Here we search 12 crystals that contain lead for an elastic constant C12 of 9.8 GPa, allowing 2.0 GPa either way. Every calculation is a MACE-MPA-0 run in MACE, made for one candidate before moving on.

The table below gives the volume per atom of each candidate, taken from earlier calculations.

```
candidate,volume per atom (Å³)
BaAl2SiPb (P3m1),27.7
CdPb3Te4 (R-3m),33.6
SrPb3 (Cu3Au type),32.1
Co6PbSb (P4/mmm),13.3
SiSn3Pb2 (P3m1),35.0
Pb2SeS (R-3m),28.7
Cs4CaPb3Br12 (Im-3m),42.4
Ba2MoPbO6 (P4/mmm),16.0
CdPbO3 (cubic perovskite),14.8
GaPb2 (I4/mmm),27.6
SrSi2Pb2 (P-3m1),28.7
HgPbTe2 (P-4m2),43.3
```

Earlier results for crystals that contain lead show that those with a larger volume per atom mostly have a lower elastic constant C12. We use this to guide the choice.

Starting with SrSi2Pb2, the calculation gives 56.4 GPa. The result is above the target. The next candidate should have a larger volume per atom, and Cs4CaPb3Br12, at 42.4 Å³, gives 8.4 GPa. With this result we have found the crystal sought, and the search ends.